# Reaching a set volume per atom in BSbN2 (R3m) by changing the biaxial strain in the (0001) plane

Target: a volume per atom of 10.41 Å³ for BSbN2 (R3m), with a tolerance of 0.02 Å³. We vary the biaxial strain in the (0001) plane and calculate each case with PET-OMAD-S in UPET 0.3.1. The available runs are at -2.4, -1.6, -0.8 and 0 % only.

The first calculation is at 0 %, and it gives 10.56 Å³. We are too high at the moment. We know that stretching a crystal usually gives it more volume. That points to −0.8 %, which gives 10.41 Å³. The result matches 10.41 Å³ within the tolerance, which ends the search after two runs.